# A worked example: screening crystals that contain zinc by band gap

The task is to pick, from 16 crystals that contain zinc, a crystal whose band gap is 1.4 eV, give or take 0.2 eV. Each candidate is calculated in turn with HSE06, using VASP 6.6.1. These calculations did not relax the structures themselves. The structures had already been relaxed with PBE. The table below lists the mean atomic mass of each candidate, which is already known:

```json
[
  {"candidate": "K4MnZnTe4", "structure": "I222", "mean atomic mass (u)": 78.7},
  {"candidate": "Zn5CdSe3S3", "structure": "P3m1", "mean atomic mass (u)": 64.4},
  {"candidate": "ZnSnSb2", "structure": "I-42d", "mean atomic mass (u)": 106.9},
  {"candidate": "Mg2ZnSiO5", "structure": "Cmme", "mean atomic mass (u)": 24.7},
  {"candidate": "Mg2ZnO3", "structure": "P-3m1", "mean atomic mass (u)": 27.0},
  {"candidate": "Zn4Se3S", "structure": "Pm-3m", "mean atomic mass (u)": 66.3},
  {"candidate": "Zn5Cd2Te6S", "structure": "R3m", "mean atomic mass (u)": 96.4},
  {"candidate": "ZnSnO3", "structure": "C2/m", "mean atomic mass (u)": 46.4},
  {"candidate": "MgZnCdTe3", "structure": "P3m1", "mean atomic mass (u)": 97.5},
  {"candidate": "MgZnO2", "structure": "Pm", "mean atomic mass (u)": 30.4},
  {"candidate": "Mg2ZnCdSe4", "structure": "P-42m", "mean atomic mass (u)": 67.8},
  {"candidate": "Mg4ZnO5", "structure": "R-3m", "mean atomic mass (u)": 24.3},
  {"candidate": "ZnWO4", "structure": "P2/c", "mean atomic mass (u)": 52.2},
  {"candidate": "Ba2ZnSeO6", "structure": "Fm-3m", "mean atomic mass (u)": 51.5},
  {"candidate": "Zn2Cd2HgSe5", "structure": "P3m1", "mean atomic mass (u)": 95.1},
  {"candidate": "Mg2ZnCdO4", "structure": "P3m1", "mean atomic mass (u)": 36.3}
]
```

When we choose among the candidates, a pattern from earlier results helps. In crystals that contain zinc, those with a higher mean atomic mass mostly have a smaller band gap. We start with ZnWO4, whose band gap comes out as 4.3 eV. The result is above the target. Moving to a higher mean atomic mass leads to ZnSnSb2, whose mean atomic mass is 106.9 u. The calculation gives 0.3 eV. A straight line through the last two results puts the target at a mean atomic mass of about 91.9 u. Of the candidates left, Zn2Cd2HgSe5 comes nearest, with 95.1 u, and it gives 0.9 eV. Joining the last two results with a straight line points to a mean atomic mass near 85.3 u. We choose K4MnZnTe4, whose mean atomic mass of 78.7 u is closest, and get 2.7 eV. The search has now run its course without finding the crystal it was looking for. Based on the results and the rule we followed, the mean atomic mass of that crystal should lie between 78.7 u and 95.1 u. The remaining candidates all lie outside this range. For reference, the closest result was that of Zn2Cd2HgSe5, at 0.9 eV.